The problem is to find the biaxial strain in the (110) plane at which the band gap of Ba2ScGaO4F2 (I4/mmm) reaches 3.439 eV, within 0.007 eV. Calculations with LDA in VASP are used to answer it. Runs may be carried out at -1, -0.5, 0, +0.5 and +1 %, and at no other settings.

We begin at 0 %, which yields 3.527 eV. The value exceeds the target, but one run does not tell us which way to proceed. We therefore try +1 %, which gives 3.441 eV. This lies within the tolerance of the target, and the search ends here after two runs.